**Biaxial strain in the (0001) plane as a handle on the density of TiCrAlC (P-3m1)**

The goal is to find the biaxial strain in the (0001) plane at which the density for TiCrAlC (P-3m1) comes to 4.634 g/cm³, within 0.010 g/cm³. I ran WC calculations in SIESTA 5.4.2 at several settings. Only -2, -1, 0, +1 and +2 % are available as settings for the runs, so intermediate values can't be checked directly.

The first setting tried is 0 %, which gives 4.705 g/cm³. The current value is too high, and stretching a crystal usually lowers its density. That makes +2 % the sensible next step. It gave 4.576 g/cm³. Drawing a straight line through the last two results puts the target at roughly +1.1 %. The closest available setting, +1 %, gives 4.640 g/cm³. This one is inside the tolerance, which ends the search.

Here are all the runs described above, in the order I ran them:

```
strain (%)	density (g/cm³)
0	4.705
2	4.576
1	4.640
```